# On the biaxial strain in the (001) plane required for a given density of SnPb2SeS2 (Imm2)

At which biaxial strain in the (001) plane does the density of SnPb2SeS2 (Imm2) come to 7.226 g/cm³, within 0.030 g/cm³? Calculations with PBEsol, carried out in VASP, are used to answer this. The settings for which runs can be made are limited to -3, -1.5, 0, +1.5 and +3 %. Values between or beyond these cannot be calculated.

Starting at -3 %, the calculation gives 7.495 g/cm³. With the value too high, the choice of the next setting follows from physics: stretching a crystal usually lowers its density. The run at -1.5 % gives 7.357 g/cm³. Taking the last two runs and assuming a straight line, the target is expected near -0.1 %. The nearest possible setting is 0 %, and it gives 7.221 g/cm³. The target is thus met within the tolerance, and the search concludes after three runs.